## Reaching a target lattice parameter c for Na2GeO3 (Cmc2_1) by adjusting the pressure

Which pressure gives Na2GeO3 (Cmc2_1) a lattice parameter c of 4.47 Å? We accept any result within 0.02 Å. To find out, we run PBEsol calculations in GPAW. Keep in mind that only a few settings are available. They are 0, 5, 10 and 15 GPa.

At 0 GPa, the first calculation yields 4.91 Å.

The current value is too high. Here the physics helps, since pressure usually shortens the lattice parameters. The next setting is therefore 10 GPa. It gives 4.58 Å.

Let us use a straight line through the last two results. It suggests about 13.3 GPa. The closest setting we can run is 15 GPa. The result there is 4.47 Å.

This is within the tolerance. So the search stops here.